Among 8 crystals that contain sulfur, one is sought whose formation energy equals -0.504 eV/atom to within 0.070 eV/atom. Candidates are calculated one by one with LDA in Quantum ESPRESSO 7.5. For all candidates, the mean atomic mass is known in advance. The values are as follows.

| candidate | structure | mean atomic mass (u) |
|---|---|---|
| AgAuSeS | R3m | 103.97 |
| ZrS | wurtzite | 61.64 |
| CaHfS3 | P3m1 | 62.95 |
| ReTeS | P6_3mc | 115.29 |
| BaHfS3 | P3m1 | 82.40 |
| ZnS | R3m | 48.72 |
| SrHfS3 | P3m1 | 72.46 |
| ZnHgSeS | P3m1 | 94.25 |

Previous results for crystals that contain sulfur relate the two properties. Those with a higher mean atomic mass mostly have a higher formation energy, and this directs the choice.

The first candidate is BaHfS3. Its formation energy comes out as -1.744 eV/atom.

The result falls short of the target. The next candidate should have a higher mean atomic mass, and ReTeS, at 115.29 u, is chosen. It yields -0.118 eV/atom.

A linear estimate places the target at a mean atomic mass of about 107.48 u. Among those not yet calculated, AgAuSeS comes closest with 103.97 u. It yields 0.108 eV/atom.

The result for AgAuSeS moved away from the target, against the rule of thumb. The mean atomic mass is evidently not all that counts. The search continues. To bring the value down, a candidate with a lower mean atomic mass is taken: ZnHgSeS, at 94.25 u. The result is -0.458 eV/atom.

The result matches the target of -0.504 eV/atom within the tolerance. This crystal is the one looked for.